This search goes through 11 films with (010) faces that contain nitrogen one at a time, calculating the ionisation energy with r2SCAN in the unnamed code, until one reaches 5.856 eV within 0.100 eV. For each candidate, the mean nearest-neighbour distance from previous calculations is listed below.

| candidate | crystal structure | film | mean nearest-neighbour distance (Å) |
|---|---|---|---|
| Si2CN4(010) | P2_1/m | 4.1 Å | 1.511 |
| ScAlIn2N4(010) | Cm | 8.5 Å | 1.968 |
| Si2N2O(010) | Cmc2_1 | 8.3 Å | 1.640 |
| YGaIn2N4(010) | Cm | 7.1 Å | 2.012 |
| Y2ScGaN4(010) | Cm | 6.5 Å | 2.014 |
| Lu2YN3(010) | Immm | 4.8 Å | 2.235 |
| CdSiN2(010) | Pna2_1 | 6.7 Å | 1.814 |
| Y2Sc3In5N10(010) | – | 8 Å, Y at the surface | 2.215 |
| AlGa4InN6(010) | Cm | 14.7 Å | 1.913 |
| SrN6(010) | Fddd | 14.4 Å | 1.381 |
| YScN2(010) | C2/m | 8.3 Å | 2.185 |

Earlier results for films with (010) faces that contain nitrogen show that those with a larger mean nearest-neighbour distance mostly have a lower ionisation energy, which guides the choice here.

The calculation for Y2ScGaN4(010), the first candidate, gives 3.270 eV. Below target, hence a candidate with a smaller mean nearest-neighbour distance: Si2CN4(010), with 1.511 Å, giving 5.722 eV. Too low. Moving to a smaller mean nearest-neighbour distance, we try SrN6(010) (1.381 Å), which gives 5.817 eV. This crystal meets the target of 5.856 eV, so no further candidates need checking.